**Search for a given substitution energy in bromine-doped crystals that contain selenium**

Which of 11 bromine-doped crystals that contain selenium reaches a substitution energy of −0.9 eV, within 0.1 eV? SevenNet-l3i5+D3(BJ) calculations in SevenNet test one candidate at a time. The distance to the site's neighbours of every candidate is known from earlier calculations and listed below.

```
candidate,crystal structure,defect,mean distance to neighbours (Å)
Zr2Hf3Se7S3,P3m1,"Br-doped, cell of 45 atoms",2.817
Ga3InTeSe3,P3m1,"Br-doped, −0.75% biaxial strain in the (0001) plane, cell of 32 atoms",2.674
GaSe,P6_3/mmc,"Br-doped, +2.4% biaxial strain in the (0001) plane, cell of 32 atoms",2.712
ZnSe2,Pa-3,"Br-doped, cell of 24 atoms",2.724
WMo3Se4S4,R3m,"Br-doped, cell of 24 atoms",2.563
WSeS,P-6m2,"Br-doped, cell of 48 atoms",2.583
ZrHfSnSe6,P3m1,"Br-doped, cell of 36 atoms",2.897
Hf2Se3S,P3m1,"Br-doped, cell of 24 atoms",2.780
SnSeS,P3m1,"Br-doped, cell of 27 atoms",2.903
Sn2SeS3,R-3m,"Br-doped, cell of 24 atoms",2.890
Al4TeSe2S,P3m1,"Br-doped, cell of 32 atoms",2.593
```

The choice is guided by earlier results for bromine-doped crystals that contain selenium: a larger distance to the site's neighbours has mostly come with a lower substitution energy.

Starting with Br-doped WMo3Se4S4, the calculated substitution energy is 0.2 eV.

This is too high. The next candidate should have a larger distance to the site's neighbours. Br-doped Sn2SeS3, at 2.890 Å, gives −0.9 eV.

With this result the search has found its crystal, after two runs.